Which biaxial strain in the (11-20) plane gives CdO (wurtzite) a volume per atom of 17.37 Å³, within 0.02 Å³? To find out, we calculate the volume per atom with PBE in CP2K at several settings. Only the settings -2, -1, 0, +1 and +2 % are open to calculation, and no values in between can be tried.

Our first calculation is made at 0 %. It gives 17.13 Å³.

So far the value is too low. Physics gives a clear hint here: stretching a crystal usually gives it more volume. Following that hint, we move to +2 % and obtain 17.36 Å³.

The search is finished, since this value is close enough to 17.37 Å³. It took two runs.